# Search among crystals that contain molybdenum for a given volume per atom

Goal: find which of 10 crystals that contain molybdenum has a volume per atom of 14.3 Å³, within 0.3 Å³. The volume per atom is calculated for one candidate at a time with optB88-vdW in SIESTA. Candidates with their known mean atomic mass:

| candidate | mean atomic mass (u) |
|---|---|
| CrMoN2 (R-3m) | 44.0 |
| Zr2HfMoN4 (Cm) | 64.1 |
| VMoO5 (I4mm) | 32.4 |
| TiMoPb2O6 (Fm-3m) | 65.4 |
| NiMo3 (Cu3Au type) | 86.6 |
| TaMo (CsCl type) | 138.4 |
| MoN (WC type) | 55.0 |
| NbMoN2 (R-3m) | 54.2 |
| Nb2Mo3 (R-3m) | 94.7 |
| TaIr2Mo (P4/mmm) | 165.3 |

For crystals that contain molybdenum, earlier calculations found a larger volume per atom mostly where the mean atomic mass is higher. The next candidate is picked on that basis.

1. Zr2HfMoN4 is calculated first and gives 11.9 Å³.
2. To raise the result, the next crystal has a higher mean atomic mass: Nb2Mo3, at 94.7 u. Its calculation gives 16.7 Å³.
3. A linear estimate from the last two results points to a mean atomic mass near 79.4 u. The closest remaining candidate is NiMo3, at 86.6 u, which gives 14.5 Å³.

Found after three runs: this crystal is within the tolerance of the target value.